### A search among crystals of space group P31c for a given volume per atom

Among 11 crystals of space group P31c, a crystal is sought whose volume per atom is 30.181 Å³, to within 0.400 Å³. For this purpose the volume per atom is calculated candidate by candidate with PBEsol using VASP 6.6.1. For all candidates the mean atomic mass is known in advance. The values are given in the following table.

| candidate | mean atomic mass (u) |
|---|---|
| Ge3Sb4 | 100.70 |
| Ge3P4 | 48.83 |
| AlGa2Ag3S6 | 56.87 |
| Hf3Si3N8 | 52.27 |
| KAlSiO4 | 22.59 |
| Si3P4 | 29.74 |
| Zr3Si3N8 | 33.57 |
| KAlSnO4 | 35.54 |
| Ge3As4 | 73.94 |
| KAlGeO4 | 28.96 |
| Si3As4 | 54.85 |

Among crystals of space group P31c, earlier results indicate that the volume per atom is mostly larger where the mean atomic mass is higher. The candidates are selected with this in mind. The calculation is first performed for KAlSiO4, yielding a volume per atom of 14.487 Å³. Since the value falls short of the target, a candidate with a higher mean atomic mass is chosen, namely Ge3Sb4 (100.70 u). The calculation yields 30.276 Å³. This crystal is therefore the one that was sought, and the search ends.